# Pressure needed for a given change in volume per atom in Ge8Te3Se2S3 (C2/m)

Goal: find the pressure at which the change in volume per atom of Ge8Te3Se2S3 (C2/m) reaches -3.823 %, within 0.300 %. Calculations with PBE in GPAW. The available settings are 1.5, 3, 4.5 and 6 GPa, and no others can be run.

At 3 GPa the result is -6.327 %. Result too low, direction unknown. At 1.5 GPa: -3.989 %. The target is met within tolerance after two runs. No further runs.